Among 10 films with (11-20) faces, we look for one whose electron affinity is 2.07 eV, to within 0.06 eV. Each candidate is calculated in turn with r2SCAN, using GPAW. For each candidate, the band gap is already known from previous calculations, and the table below gathers them.

```
candidate,crystal structure,film,band gap (eV)
MgZn2Te3(11-20),P3m1,8.7 Å,2.54
Na2PdC2(11-20),P-3m1,8.9 Å,0.85
Mg3HgSe2S2(11-20),P3m1,8.3 Å,2.49
MgCdS2(11-20),R-3m,15.2 Å,1.34
MgCdTe2(11-20),P3m1,6.9 Å,2.63
In3AsPN(11-20),P3m1,7.9 Å,0.83
MgGeSb2(11-20),P3m1,8.9 Å,0.18
In2AsP(11-20),R3m,8.4 Å,1.38
AlBN2(11-20),P3m1,8.6 Å,3.23
ZnCdHgTe3(11-20),P3m1,4.5 Å,2.15
```

Among films with (11-20) faces, a larger band gap has mostly gone together with a smaller electron affinity in earlier results, and the search makes use of this.

Starting with MgZn2Te3(11-20), we find an electron affinity of 3.14 eV. Too high. Following the rule of thumb, we choose AlBN2(11-20), whose band gap of 3.23 eV is larger, and find 2.09 eV. This crystal is therefore the one we were looking for.